**ScTaGe2O6 (Fm-3m): setting the change in volume per atom through the choice of pressure**

Which pressure brings the change in volume per atom of ScTaGe2O6 (Fm-3m) to -2.198 %, within 0.300 %? Calculations with SevenNet-l3i5 in SevenNet 0.13.0 can answer this. It should be said that the calculations are restricted to 4, 8, 12 and 16 GPa.

At 16 GPa, the calculation gives -7.514 %. Since the starting point was an extreme setting and the result was too low, the search can only move in one direction. The next candidate is 8 GPa, and it yields -4.190 %. A straight line through the last two runs reaches the target at about 3.2 GPa. The nearest available setting is 4 GPa, which gave -2.217 %. With the result inside the tolerance, the search stops at this point.